The question is which pressure gives TaNiSi2 (I4/mmm) a lattice parameter a of 3.6073 Å, allowing a deviation of 0.0020 Å. I answer it with CP2K, at the PBEsol level. Only the settings 0, 2.5, 5 and 7.5 GPa are open to calculation.

At 0 GPa the result is 3.6375 Å. So far the result is too high. It is known that pressure usually shortens the lattice parameters. This points me to 5 GPa, and that run gives 3.6074 Å. This result lies close enough to 3.6073 Å, and the search ends after two runs.